**Control of density in ZrTi6N7 (R-3m) by pressure**

The aim is to find the pressure at which ZrTi6N7 (R-3m) has a density of 5.75 g/cm³, within 0.02 g/cm³. The density is calculated with PBE in SIESTA 5.4.2. Calculations are available only at 0, 5, 10 and 20 GPa.

The search begins at 0 GPa, with a result of 5.66 g/cm³. Given that pressure raises the density and that the present value is too low, the next run uses 10 GPa. Its result is 5.85 g/cm³. From a linear estimate through the last two points, the target lies at about 4.7 GPa. The run at the nearest available setting, 5 GPa, gives 5.76 g/cm³. With this result inside the tolerance, the search is complete after three runs.